We want to find the pressure at which Ni3Si (Cu3Au type) has a mean nearest-neighbour distance of 2.4394 Å, give or take 0.0010 Å. To do so, we run calculations with r2SCAN in the unnamed code. Only the following settings can be computed: 0, 1.5, 3 and 6 GPa.

A first calculation at 0 GPa yields 2.4498 Å.

With the current result too high, physics offers a clear hint: pressure usually brings the atoms closer together. Following that hint, the search moves to 3 GPa, which gives 2.4399 Å. The target of 2.4394 Å has now been reached closely enough, and the search finishes after two runs.